Search for the share of Pb replaced by Mg that gives PbS (rock salt) a target lattice parameter a

At which share of Pb replaced by Mg does PbS (rock salt) have a lattice parameter a of 5.903 Å? A deviation of up to 0.040 Å is accepted. The search uses MACE-MPA-0 calculations run in MACE. No runs can be made at settings other than 0, 25, 50, 75 and 100 %.

The first setting is 100 %. It yields 5.215 Å. Step one took the extreme setting. The value came out too low. This leaves settings on a single side. 75 % is chosen next. The result is 5.487 Å. The direction was right. The step was too short. A run at 50 % follows and gives 5.714 Å. A linear estimate from the last two runs gives about 29 %. The closest setting available is 25 %. The run there gives 5.884 Å. This matches the target of 5.903 Å closely enough. The search ends.